Determination of the strain along [100] under uniaxial stress at which RhRu5 (Pmm2) attains a target mean nearest-neighbour distance

The aim was to find the strain along [100] under uniaxial stress at which the mean nearest-neighbour distance of RhRu5 (Pmm2) reached 2.642 Å within 0.001 Å. This was determined from PBE calculations in the unnamed code. The grid of settings comprised 0, +1.5, +3 and +4.5 % only.

At 0 %, the initial calculation yielded 2.651 Å.
Since the result from the extreme setting used first was too high, all remaining candidates lay on one side of it. The run with +1.5 % followed and yielded 2.647 Å.
From the last two points, a linear estimate put the target at roughly +3.4 %. The closest setting, +3 %, was used next and gave 2.642 Å.
With this result inside the tolerance, the search ended.